At which share of Ge replaced by Pb does the lattice parameter c of GeO2 (rutile) reach 3.008 Å, within 0.007 Å? We answered this with calculations using r2SCAN in the unnamed code. Calculations are available only at 0, 6.25, 12.5 and 25 %, so the answer is limited to these settings.

The first run, at 6.25 %, gives 2.903 Å.

The value is below the target, but a single run gives no direction, so we tried 12.5 % next and obtained 2.932 Å.

By a linear estimate from the last two results the target lies near 28.9 %, so the next run was at 25 %, the closest available, giving 3.007 Å.

That is close enough to the target, 3.008 Å, and the search stops here after three runs.